Which biaxial strain in the (0001) plane gives HfZn2SnO6 (R3) a band gap of 4.45 eV within 0.02 eV? Runs with HSE06@PBE in GPAW answer this. Structures were relaxed beforehand with PBEsol. Runs are possible only at -2, -1, 0, +1 and +2 %.

First run at 0 % gives 4.54 eV.
The result is too high, but a single run does not give the direction. At +2 %: 4.34 eV.
A straight line through the last two results points to about +0.9 %. The nearest setting, +1 %, gives 4.46 eV.
That matches 4.45 eV within tolerance, and the search stops here, after three runs.